Calculations with PBEsol+SOC in FLEUR are used to determine the shear strain between [0001] and [11-20] at which Cd (hcp) attains a Fermi velocity of 12.90 ×10⁵ m/s, to within 0.02 ×10⁵ m/s. All structures had first been relaxed with PBEsol, and the present calculations were carried out on these relaxed structures. It should be kept in mind that the available settings are restricted to 0, +1.5, +3 and +4.5 %, and no calculation can be performed between or beyond them.

The search opens with a run at 0 %, which gives 13.27 ×10⁵ m/s. The search began at an end of the available settings, where the result proved too high. With every remaining option on the opposite side, the natural next step was +3 %, and it produced 12.91 ×10⁵ m/s. The result falls within the tolerance of the target, and the search is complete after two runs.